## Search among crystals that contain calcium for a given Young's modulus

The aim is to find which of 8 crystals that contain calcium has a Young's modulus of 94 GPa, within 3 GPa. The Young's modulus is calculated for one candidate at a time with PET-OMAD-S in UPET 0.3.1. The table lists the mean nearest-neighbour distance of each candidate, taken from earlier calculations.

| candidate | structure | mean nearest-neighbour distance (Å) |
|---|---|---|
| Ca2SeS | P4/mmm | 2.876 |
| CaTe | rock salt | 3.146 |
| CaMgC2N4 | C2/m | 1.499 |
| Ca6AsPCl6 | P4/mmm | 2.813 |
| Ca4Au2PbBi | R-3m | 3.116 |
| CaGa | Cmcm | 2.881 |
| CaRu2As2 | I4/mmm | 2.576 |
| CaNbO3 | cubic perovskite | 2.157 |

The candidates are crystals that contain calcium. For such crystals that contain calcium, earlier results link a larger mean nearest-neighbour distance with a lower Young's modulus in most cases. The choice relies on this link.

For the first candidate, CaNbO3, the Young's modulus comes out as 168 GPa.

Above target. Next is Ca4Au2PbBi, chosen for its larger mean nearest-neighbour distance (3.116 Å), with the result 45 GPa.

Joining the two most recent results by a straight line indicates a mean nearest-neighbour distance of about 2.734 Å. Among those left, Ca6AsPCl6 (2.813 Å) lies nearest and gives 70 GPa.

On a linear estimate, the target corresponds to a mean nearest-neighbour distance of about 2.522 Å. Among the candidates not yet tried, CaRu2As2 is closest with 2.576 Å. Its result is 141 GPa.

Result of the search: no match. To meet the target of 94 GPa, the wanted crystal should have a mean nearest-neighbour distance between 2.576 Å and 2.813 Å, judging from the computed values and the rule used to choose candidates. No untried candidate lies in this range. The best result was 70 GPa, for Ca6AsPCl6.